## Searching crystals that contain cadmium for a target formation energy

Which of the 13 crystals that contain cadmium reaches a formation energy of −2.386 eV/atom, within 0.060 eV/atom, follows from calculations with PBE+D3 in VASP, run for one candidate at a time.

For every candidate, the mean atomic mass is already known and appears in the table.

```json
[
  {"candidate": "Ca4Li2ZnCd", "structure": "R-3m", "mean atomic mass (u)": 44.00},
  {"candidate": "Be3CdSeS3", "structure": "R3m", "mean atomic mass (u)": 39.32},
  {"candidate": "CdBr2", "structure": "R-3m", "mean atomic mass (u)": 90.74},
  {"candidate": "MgZn2CdO4", "structure": "Amm2", "mean atomic mass (u)": 41.43},
  {"candidate": "ZnCdO2", "structure": "Cmmm", "mean atomic mass (u)": 52.45},
  {"candidate": "Cd3Hg3Se5S", "structure": "P3m1", "mean atomic mass (u)": 113.83},
  {"candidate": "Mg3Cd3Se5S", "structure": "P3m1", "mean atomic mass (u)": 69.76},
  {"candidate": "Ca4Li2CdHg", "structure": "R-3m", "mean atomic mass (u)": 60.90},
  {"candidate": "ZnCd2Hg2S5", "structure": "Imm2", "mean atomic mass (u)": 85.17},
  {"candidate": "Mg4CdO5", "structure": "Immm", "mean atomic mass (u)": 28.96},
  {"candidate": "Sr3Cd", "structure": "Fm-3m", "mean atomic mass (u)": 93.82},
  {"candidate": "Cd3Br2Cl2F2", "structure": "Fmmm", "mean atomic mass (u)": 67.33},
  {"candidate": "CdSnP2", "structure": "I-42d", "mean atomic mass (u)": 73.27}
]
```

For crystals that contain cadmium, earlier results link a higher mean atomic mass to a higher formation energy in most cases. The choice of the next candidate follows this trend. The first candidate is Cd3Hg3Se5S. Its formation energy is −0.388 eV/atom. That is too high, so the next candidate has a lower mean atomic mass: MgZn2CdO4, with a mean atomic mass of 41.43 u. It gives −1.621 eV/atom. The value is too high, so Mg4CdO5, with a lower mean atomic mass of 28.96 u, comes next and gives −2.410 eV/atom. With this match, the search concludes after three runs.